This search seeks the biaxial strain in its plane at which the ionisation energy of CaZnCl4 (single layer) equals 7.897 eV within 0.006 eV, computed with PBE in VASP. Calculations are available only at 0, +0.75, +1.5 and +3 %.

The first run, at 0 %, gives 7.937 eV. An end setting was tried first, and its result exceeded the target. Settings on one side are left, so +0.75 % is run next, yielding 7.908 eV.

Continuing beyond the last setting to +3 % gives 7.817 eV. The target lies between the results at +0.75 % and +3 %, so +1.5 % is tried next. It gives 7.879 eV. Between the adjacent settings +0.75 % and +1.5 %, the result crosses the target of 7.897 eV without either falling within tolerance. +0.75 % is closest, with 7.908 eV. Linear interpolation gives about +1.03 %.